This search seeks the uniaxial strain along z for which the shortest interatomic distance of HgSe (zinc blende) equals 2.616 Å within 0.002 Å. All runs are LDA calculations in the unnamed code. Only the settings -2.5, -2, -1.5, -1, -0.5, 0, +0.5, +1, +1.5, +2 and +2.5 % are available for calculation.

The first run, at 0 %, gives 2.625 Å. The last result was too high. The relevant physical fact is that stretching a crystal usually moves its atoms apart. Accordingly, -0.5 % was chosen next. This run gave 2.621 Å. The last two runs, joined by a straight line, point to about -1.12 %. The closest available setting, -1 %, gives 2.617 Å. The deviation from 2.616 Å is within the tolerance. In total, the search took three runs.